Target: a density of 11.179 g/cm³ (tolerance 0.007 g/cm³) for Zr2Hf3N5 (C2/m), adjusted through the strain along [100] under uniaxial stress. Method: PET-MAD-S 1.6, UPET 0.3.1. The computed settings are restricted to -3, -2, -1 and 0 %.

The search starts at 0 %, with a result of 11.041 g/cm³. Because stretching a crystal usually lowers its density and the present value is too low, setting -1 % was taken next. It gave 11.085 g/cm³.

Drawing a straight line through the last two points places the target at about -3.1 %. The run at -3 %, the nearest available setting, gives 11.176 g/cm³. This value lies within the tolerance of the target, and the search stops here.

The complete set of runs, in the order performed, is given in the following table.

| strain (%) | density (g/cm³) |
|---|---|
| 0 | 11.041 |
| -1 | 11.085 |
| -3 | 11.176 |